## Target density for WN (WC type): search over strain along [1-100] under uniaxial stress

At which strain along [1-100] under uniaxial stress does the density of WN (WC type) reach 15.87 g/cm³, within 0.01 g/cm³? Calculations with SevenNet-0 in SevenNet answer this. Runs are possible only at -1.6, -0.8, 0, +0.8 and +1.6 %.

Run 1 at 0 %: 15.80 g/cm³.

With the value too low, the search moves toward -0.8 % because stretching a crystal usually lowers its density. That run gives 15.83 g/cm³.

The last two runs give a linear estimate of about -1.87 %, so the next run is at -1.6 %, the nearest available setting. It gives 15.87 g/cm³.

With this result inside the tolerance, the search for 15.87 g/cm³ is complete.